For TaVO5 (I4mm), the aim is a mean nearest-neighbour distance of 1.76 Å, within 0.01 Å, by adjusting the pressure. Each run is calculated with PBEsol in ABINIT. Runs could be performed at 0, 4, 8 and 16 GPa and at no other settings.

At 16 GPa, the first run yields 1.74 Å.

The result is too low, and because pressure usually brings the atoms closer together, the search moves to 8 GPa, where the value is 1.76 Å. With this value inside the tolerance, no further runs are needed.